At which biaxial strain in the (0001) plane does the density of Li2TaNbS6 (R3) reach 4.03 g/cm³, within 0.01 g/cm³? I answer this with PBE calculations in the unnamed code. Keep in mind that the calculations cover just -2, -1, 0, +1 and +2 %. Values in between were not computed.

My first run, at +2 %, gives 3.98 g/cm³.

With the value too low, I look at what we know: stretching a crystal usually lowers its density. This points me to 0 %, and that run gives 4.08 g/cm³.

Drawing a straight line through the last two results, I expect the target near +1.0 %. I run the closest available setting, +1 %, and get 4.03 g/cm³.

Close enough: the search finishes here, after three runs in total.